Which biaxial strain in the (010) plane gives MnFe2CoNi8 (Pmm2) the volume per atom we want?

The task is to find the biaxial strain in the (010) plane at which MnFe2CoNi8 (Pmm2) has a volume per atom of 11.359 Å³, within 0.010 Å³. I use PBE in VASP 6.6.1 for the calculations. I can only run the calculations at -0.8, 0, +0.8 and +1.6 %, so the answer must be picked from these settings.

The first calculation is at 0 %. It gives 11.203 Å³. The value so far is too low. Since stretching a crystal usually gives it more volume, I know which side to search on, and I try +1.6 % next. It gives 11.363 Å³. This meets the target of 11.359 Å³ within the tolerance, and the search stops. An interpolation between the runs gives about +1.560 % for exactly 11.359 Å³.